Our question is at what biaxial strain in the (001) plane the strain normal to the plane of CoIr2Ru (C2/m) reaches 1.11 %, allowing a tolerance of 0.10 %. To answer it, we run calculations with PBE in Quantum ESPRESSO. Only -1.6, -0.8, +0.8 and +1.6 % are available as settings for the runs, and any answer must be chosen from among them.

To get started, we calculate at +1.6 % and obtain -1.04 %.

Because the current value is too low, we need to push it the other way. Here a basic physical fact helps: a crystal that is stretched in a plane usually gets thinner across it. Following it, we choose +0.8 % and obtain -0.53 %.

The last two runs define a straight line that crosses the target at around -1.77 %. At -1.6 %, the closest setting to that, the result is 1.11 %.

The result lies within the tolerance, which means the search is finished. Reaching 1.11 % took three runs.